Calculations with rev-vdW-DF2 in VASP 6.6.1 are made for one candidate at a time, to find which of 8 crystals of three elements has a minimum direct gap of 0.8 eV within 0.1 eV.

Values of the volume per atom, obtained in earlier calculations, are given for each candidate in the following table.

| candidate | structure | volume per atom (Å³) |
|---|---|---|
| AlB3N4 | Pm | 7.6 |
| LiAsO2 | P4mm | 12.2 |
| Ga2SeS | P-6m2 | 23.4 |
| WAsBr | P6_3mc | 20.8 |
| Si2H2O3 | R-3 | 12.4 |
| Hg3SO6 | P3_121 | 14.9 |
| GaInS2 | P3m1 | 24.1 |
| CdSn5O6 | P4mm | 18.1 |

It is known from earlier results for crystals of three elements that the minimum direct gap is mostly smaller when the volume per atom is larger. The search is directed accordingly.

1. The first candidate is Ga2SeS, for which a minimum direct gap of 1.0 eV is obtained.
2. This is too high, so a crystal with a larger volume per atom is taken next: GaInS2, with 24.1 Å³. It gives 0.8 eV.

This crystal matches the target of 0.8 eV, and the search is stopped.